Tuning the lattice parameter a of C (diamond) by share of C replaced by Ge

Calculations with PBE, performed in CP2K, are used to determine the share of C replaced by Ge at which C (diamond) attains a lattice parameter a of 5.82 Å, within 0.10 Å. Results may be obtained at 0, 62.5, 75 and 100 %, but not at intermediate or other settings.

A first calculation at 75 % gives a value of 5.21 Å. This value is too low, and a single run does not show which way to go. A second run is therefore made at 100 %, giving 5.77 Å. As this is within the tolerance of the target value, no further runs were made. The search required two runs.